Which biaxial strain in the (001) plane gives MgSe (zinc blende) a strain normal to the plane of 3.842 %, within 0.400 %? We answer this with LDA calculations in the unnamed plane-wave code. Runs are available at -3, -1.5, +1.5 and +3 % and at no other setting, so the answer must be one of these.

At +3 %, our first run yields -4.652 %. So far the result is too low. We know that a crystal that is stretched in a plane usually gets thinner across it. This points us to -1.5 %, and the run there gives 2.101 %. We fit a straight line to the last two runs and read off about -2.7 %. The run at -3 %, nearest to that, gives 4.082 %. The result matches 3.842 % within the tolerance, which ends the search.